The target is a mean nearest-neighbour distance of 2.322 Å for NaTlO2 (R-3m), within 0.001 Å. The setting to vary is the biaxial strain in the (0001) plane. Each run uses PET-MAD-S 1.6 in UPET. We can run the calculation at -3, -2, -1 and 0 % only.

First run: 0 %. Result: 2.341 Å.
So far the value is too high. Since stretching a crystal usually moves its atoms apart, we move to -2 %. The result is 2.322 Å.
The result is close enough to 2.322 Å. The search ends after two runs.